Finding a wanted maximum zone-centre phonon frequency without LO shift among crystals of space group R32

Aim: among 11 crystals of space group R32, find one with a maximum zone-centre phonon frequency without LO shift of 213.50 cm⁻¹, within 20.00 cm⁻¹. Candidates are calculated one by one with r2SCAN in the unnamed code. The mean atomic mass of each candidate is already known:

| candidate | mean atomic mass (u) |
|---|---|
| ScGaO3 | 32.5 |
| YTlO3 | 68.3 |
| Zr3Te2S | 93.5 |
| Pd3Se2 | 95.4 |
| Au5Sn | 183.9 |
| AlInO3 | 38.0 |
| LuAlO3 | 50.0 |
| YAlO3 | 32.8 |
| Ag5Sn | 109.7 |
| YInO3 | 50.3 |
| YGaO3 | 41.3 |

Since a higher mean atomic mass has mostly meant a lower maximum zone-centre phonon frequency without LO shift for crystals of space group R32 in earlier results, the next candidate is picked by its mean atomic mass.

The first candidate, AlInO3, gives 693.01 cm⁻¹. This is too high. The next candidate should have a higher mean atomic mass. Ag5Sn, at 109.7 u, gives 155.90 cm⁻¹. From the last two results, a straight line points to a mean atomic mass near 102.0 u. Pd3Se2 is nearest among those left, with 95.4 u, and gives 212.66 cm⁻¹. That matches the target of 213.50 cm⁻¹, so this is the crystal sought, found after three runs.